At which biaxial strain in the (10-10) plane does the in-plane stress of SnS2 (CdI2 type) come to 1.2 GPa, within 0.1 GPa? I answered this with calculations using r2SCAN+rVV10 in VASP. Only -1.6, -0.8, +0.8 and +1.6 % can be used as settings.

Starting at -0.8 %, I obtain -0.7 GPa.

The value so far is too low. Since more stretching needs more tensile stress, I moved to +0.8 %, which gave 0.7 GPa.

A linear estimate from the last two points gives about +1.37 %, so I chose the nearest available setting, +1.6 %. This yields 1.3 GPa.

That is close enough to the target of 1.2 GPa, and no further runs were needed.

For reference, all of these runs are collected in the following table in the order I made them.

| strain (%) | in-plane stress (GPa) |
|---|---|
| -0.8 | -0.7 |
| 0.8 | 0.7 |
| 1.6 | 1.3 |